At what biaxial strain in its plane does the band gap of ZrTi2SnS8 (single layer) come to 0.78 eV, within 0.01 eV? Calculations with MS2 in GPAW answer this. The structures used here come from an earlier relaxation with PBEsol. The available settings are limited to 0, +1, +2 and +4 %.

The first run, at +2 %, gives 0.85 eV.

Too high so far. To see which way the value moves, we make a second run at +1 %, which gives 0.78 eV.

The result is close enough to the target, so we are done after two runs.